For V3Si (Pm-3n), we want the pressure at which its lattice parameter a equals 4.680 Å within 0.004 Å. Runs with PBE in VASP settle this. The settings available for the runs were 0, 3, 6, 9 and 12 GPa, and no others.

Starting with 0 GPa, we get 4.704 Å. The value so far is too high. Since pressure usually shortens the lattice parameters, the next setting should lie on the side that corrects this, so we try 3 GPa, which gives 4.680 Å. That is close enough to the target of 4.680 Å, and the search stops after two runs.